## Search among crystals of space group R3m that contain tellurium for a target lattice parameter a

Among 10 crystals of space group R3m that contain tellurium, we looked for a lattice parameter a of 4.286 Å to within 0.020 Å, calculating one candidate at a time with vdW-DF-C09 in SIESTA 5.4.2. We used the known mean atomic mass of the candidates, listed here.

| candidate | mean atomic mass (u) |
|---|---|
| AlSbTe3 | 106.31 |
| Sc2Ge2Te4S | 86.40 |
| Al2TeSe | 65.13 |
| Ge2As2Te4S | 93.06 |
| MgCdTe2 | 97.98 |
| GaSbTe3 | 114.86 |
| BiSbTe3 | 142.71 |
| InSbTe3 | 123.88 |
| ScSbTe2Se | 100.18 |
| NbTeS | 84.19 |

Earlier results for crystals of space group R3m that contain tellurium showed that those with a higher mean atomic mass mostly have a larger lattice parameter a. This guided the choice of candidates.

The search began with NbTeS. Its lattice parameter a was 3.490 Å.

The value was below the target. We moved to a higher mean atomic mass and took InSbTe3 (123.88 u), which gave 4.286 Å.

This was the crystal we were looking for, so the search ended after two runs.